**Screening of films that contain tin for a chosen electron affinity**

To find which of 11 films that contain tin has an electron affinity of 4.0 eV within 0.1 eV, I calculated the candidates one by one using CP2K at the LDA level. The geometry of each crystal comes from a prior relaxation with PBEsol.

The band gap of each candidate is known from earlier calculations and is listed in the following table.

```
candidate	crystal structure	film	band gap (eV)
HgSnN2(11-20)	P3m1	7.1 Å	0.2
Ag3SnP7(010)	P2_1/m	16.5 Å	0.2
SnTe(001)	rock salt	9.4 Å	0.2
SnO2(100)	rutile	9.5 Å	1.4
Si2Ge3Sn(100)	I-4m2	4.1 Å, H-capped	1.5
Si3Ge2Sn(11-20)	P3m1	6.0 Å, H-capped	1.5
Si2GeSn(11-20)	P3m1	8.1 Å, H-capped	1.4
Mg2SiSnN4(100)	I-4	4.7 Å	0.8
GeSn3C2(11-20)	P3m1	3.7 Å	0.6
Si3SnH(100)	–	13 Å, H-capped, H at the surface	0.9
SnPb2Se3(11-20)	P-3m1	8.5 Å	0.7
```

Earlier results for films that contain tin show that those with a larger band gap mostly have a smaller electron affinity, and I used this to guide the choice.

I began with Si3Ge2Sn(11-20), which gave 3.1 eV.

To bring the value up, I chose Si3SnH(100), whose band gap is smaller at 0.9 eV. Its result was 3.7 eV.

From the last two results, a linear estimate pointed to a band gap of about 0.6 eV. Among the remaining candidates, GeSn3C2(11-20) was closest, with 0.6 eV, and its result was 4.4 eV.

A straight line through the last two results put the target at a band gap of about 0.8 eV. Of the remaining candidates, Mg2SiSnN4(100) came nearest (0.8 eV) and gave 4.0 eV.

That places the crystal within the tolerance, and the search among the candidates ended there.